Out of 8 crystals with the Heusler structure that contain tin, we want the one with an elastic constant C11 of 95.1 GPa, within 4.0 GPa. Calculations use PBEsol in VASP 6.6.1 and treat one candidate at a time.

From earlier calculations we have the following values of mean nearest-neighbour distance for the candidates.

| candidate | mean nearest-neighbour distance (Å) |
|---|---|
| Ni2AgSn | 2.636 |
| Ni2CuSn | 2.554 |
| MnAg2Sn | 2.842 |
| Ni2AuSn | 2.643 |
| YAg2Sn | 2.991 |
| CuAg2Sn | 2.806 |
| ScPt2Sn | 2.829 |
| ZrFe2Sn | 2.666 |

Among crystals with the Heusler structure that contain tin, a larger mean nearest-neighbour distance has so far mostly gone with a lower elastic constant C11. This guides the choice of the next candidate. The first calculation, for ZrFe2Sn, gives 334.9 GPa. The value exceeds the target, so YAg2Sn, with a larger mean nearest-neighbour distance of 2.991 Å, comes next and gives 93.0 GPa. This is the crystal that meets the target of 95.1 GPa, so the search is complete.